We want to find the strain along [0001] under uniaxial stress at which TiSiC2 (R3m) has a uniaxial stress of -3.462 GPa, give or take 0.600 GPa. To find it, we run PBE in VASP. The set of possible runs is limited to -2, -1, +1 and +2 %.

We start at -2 % and get -6.420 GPa. The current value is too low. It is known that more stretching needs more tensile stress. Following that, the next setting is -1 %, with a result of -3.206 GPa. That's close enough to -3.462 GPa: -1 % gives -3.206 GPa, and we needed two runs. For exactly -3.462 GPa, interpolation between the runs gives a setting of about -1.08 %.